The goal is a shear modulus of 38 GPa, to within 3 GPa, among 11 crystals that contain aluminium. Candidates are calculated one after another with PET-OMat-S in UPET.

Table: volume per atom of each candidate, from earlier calculations.

```
candidate       structure  volume per atom (Å³)
AlCuPt2              P3m1                 14.51
Al4AsP3                Pm                 21.50
Al6Ag2As3PTe4        Fmm2                 26.86
YAl8Co4            I4/mmm                 14.26
Al2In6SbN7             Cm                 16.43
TaAl2Ru3           P4/mmm                 14.45
Al3Ga3SbP5           P3m1                 22.23
Sc7AlN8              R-3m                 11.15
MnAl3          Cu3Au type                 14.47
Al4AsP3              Amm2                 21.50
TaAl5Si2C4          P-3m1                 12.22
```

Among crystals that contain aluminium, a larger volume per atom has mostly gone with a lower shear modulus in earlier results, and the search uses this.

First run: Al4AsP3 (Pm), giving 45 GPa.

Too high, so next comes a crystal with a larger volume per atom: Al3Ga3SbP5, at 22.23 Å³. It gives 40 GPa.

This crystal is the one sought, and the search ends here.